**Finding the pressure that gives AlPt (P2_13) a chosen change in volume per atom**

At which pressure does the change in volume per atom of AlPt (P2_13) reach −1.957 %, within 0.200 %? Calculations with EAM in LAMMPS answer this. The possible settings are 3, 6, 9 and 12 GPa. Values between them were not calculated.

The search starts at 6 GPa. This gives −3.638 %.
This falls short of the target. A second run is needed to find the direction. At 9 GPa, the value is −5.173 %.
A linear estimate from the last two runs puts the target near 2.7 GPa. The closest setting is 3 GPa, which gives −1.932 %.
The result lies within the tolerance. No further runs were needed.